## How the share of S replaced by Se sets the bulk modulus of S (Pm-3m)

This section asks which share of S replaced by Se gives S (Pm-3m) a bulk modulus of 86.72 GPa, within 0.80 GPa. Each run is an LDA calculation in GPAW 26.7.0. We can run calculations at 0, 25, 50, 75 and 100 %, and at no other settings.

Our first run is at 75 % and gives 90.39 GPa. Since the result is too high and the direction is not yet known, a second run at 25 % is needed. It yields 98.08 GPa.

A straight line through the last two runs reaches the target at about 99 %. The nearest available setting is 100 %, which gives 86.97 GPa. With the result inside the tolerance around the target of 86.72 GPa, the search is complete.